### Share of V replaced by Mo and the lattice parameter a of V3Pd (Pm-3n)

The runs below seek the share of V replaced by Mo at which V3Pd (Pm-3n) has a lattice parameter a of 4.787 Å, within 0.004 Å. All of them were carried out with HSE06 in the unnamed code. The settings available for runs are 0, 4.17, 8.33 and 16.67 %, and each run uses exactly one of them.

At 4.17 %, the starting point, the calculation yields 4.766 Å. The result is too low, but one run cannot show which way the setting should change, so the next calculation is done at 0 %. It gives 4.758 Å. According to a linear estimate based on the last two runs, the target is reached at about 15.1 %. The nearest available setting is 16.67 %, where the result is 4.797 Å. Since the target falls between the values obtained at 4.17 % and 16.67 %, a run is made at 8.33 %, which lies between those settings. It gives 4.779 Å. No setting met the tolerance. 8.33 % and 16.67 % are neighbouring settings whose results lie on either side of the target of 4.787 Å, but neither comes close enough. The closer of the two is 8.33 %, with 4.779 Å, and a straight line between the two results reaches the target at about 12.0 %.

The following table records each of the runs described above, kept in the order in which they were made.

| share replaced (%) | a (Å) |
|---|---|
| 4.17 | 4.766 |
| 0 | 4.758 |
| 16.67 | 4.797 |
| 8.33 | 4.779 |